Screening crystals that contain cadmium for a target density

Among 10 crystals that contain cadmium, a crystal with a density of 5.0 g/cm³, within 0.1 g/cm³, was sought. Candidates were calculated one after another using PBE+U in SIESTA. For each candidate, the mean atomic mass was known beforehand:

```
candidate         structure  mean atomic mass (u)
CdSeO4                 Cmcm                  42.6
CdCO3                  R-3c                  34.5
CsCdF3     cubic perovskite                  60.5
VCdAsO6                 P-1                  37.1
CdO               rock salt                  64.2
VCdBiO6                 P-1                  52.0
CdTiO3                  R3c                  41.7
TaVCdO6                 P-1                  48.9
MgTi2CdO6                R3                  32.8
CdNiO2                 R-3m                  50.8
```

Candidates were picked using a trend seen in earlier results for crystals that contain cadmium, where those with a higher mean atomic mass mostly showed a higher density.

Starting with TaVCdO6, the result was 6.2 g/cm³. To bring the value down toward the target, VCdAsO6 was taken next for its lower mean atomic mass of 37.1 u. The result was 5.0 g/cm³. This crystal was within the tolerance of the target, and the search ended after two runs.